## Selection of a crystal with a given minimum direct gap from a set of crystals of three elements

Calculations with vdW-DF-cx in VASP are used to find, among 9 crystals of three elements, a crystal whose minimum direct gap equals 1.517 eV to within 0.100 eV. Only one candidate is calculated at a time. The crystal structures were relaxed beforehand with PBE.

The table below summarizes the mean atomic mass of each candidate, which does not need to be calculated.

| candidate | mean atomic mass (u) |
|---|---|
| Cs2CdF4 (I4/mmm) | 64.9 |
| Zr3HfO8 (Amm2) | 48.3 |
| AlPO4 (P2_1) | 20.3 |
| MgZnO2 (Cm) | 30.4 |
| ScGaO3 (R32) | 32.5 |
| Zn3Te2Se (Cmc2_1) | 88.4 |
| CsPbBr3 (cubic perovskite) | 116.0 |
| CsPbI3 (cubic perovskite) | 144.2 |
| CaTiO3 (cubic perovskite) | 27.2 |

Earlier results for crystals of three elements show that those with a higher mean atomic mass mostly have a smaller minimum direct gap. This was used to guide the choice of candidates.

A first calculation is performed for AlPO4 and yields a minimum direct gap of 5.452 eV. This result is too high, so a crystal with a higher mean atomic mass is taken next: CsPbBr3, with a mean atomic mass of 116.0 u. It gives 1.753 eV. A crystal with a higher mean atomic mass is required because the result lies above the target. CsPbI3, with a mean atomic mass of 144.2 u, is calculated next and gives 1.462 eV. This crystal is thus the one sought, and no further candidates were calculated. In total, three runs were made.